Which of the crystals that contain silicon has the band gap we want?

The search here runs through 11 crystals that contain silicon, looking for a band gap of 1.9 eV within 0.2 eV. Each candidate is calculated in turn with PBE, using CP2K 2026.2. The structures themselves come from an earlier relaxation with r2SCAN. Already on hand for all candidates is the mean atomic mass, given below.

| candidate | structure | mean atomic mass (u) |
|---|---|---|
| ZrHfSi2O8 | Pmmm | 37.8 |
| Hf2SiC | Pmmn | 99.3 |
| HfSiS4 | I4_1/amd | 55.8 |
| ZrTaVSi6 | P2 | 54.6 |
| Si11Ge5 | Pm | 42.0 |
| NaAlSiO4 | P6_3 | 20.3 |
| HfSiC2 | R3m | 57.6 |
| Ti3TaSi8 | C222 | 45.8 |
| HfSiSn2O8 | Pmmm | 47.7 |
| Rb2SiF6 | Fm-3m | 34.8 |
| TiTaSi2 | Pm | 71.2 |

Guided by earlier results for crystals that contain silicon, the search relies on the finding that those with a higher mean atomic mass mostly show a smaller band gap.

First up is Ti3TaSi8, with a result of 0.0 eV.

To bring the value up, a crystal with a lower mean atomic mass is chosen: Rb2SiF6, at 34.8 u. It gives 7.5 eV.

Going by a straight line through the last two results, the target should sit at a mean atomic mass of about 43.0 u. Next comes Si11Ge5 (42.0 u), giving 0.3 eV.

By a linear estimate from the last two results, the target lies near a mean atomic mass of 40.4 u. The closest remaining candidate is ZrHfSi2O8, at 37.8 u, which yields 1.9 eV.

Finally, ZrHfSi2O8 hits the mark with 1.9 eV, and no further runs are needed.